The strain normal to the plane of SiGe5N8 (I-4) is to be brought to -2.210 %, with a tolerance of 0.200 %, by varying the biaxial strain in the (001) plane. All values are obtained from PBE calculations in VASP. The settings at which a calculation may be performed are restricted to -2, -1, +1 and +2 %.

The first run, at +1 %, gives -1.055 %.

The next setting is fixed by the observation that a crystal that is stretched in a plane usually gets thinner across it. As the present value is too high, the run is made at +2 %. It gives -2.075 %.

This is within the tolerance, and the search is ended.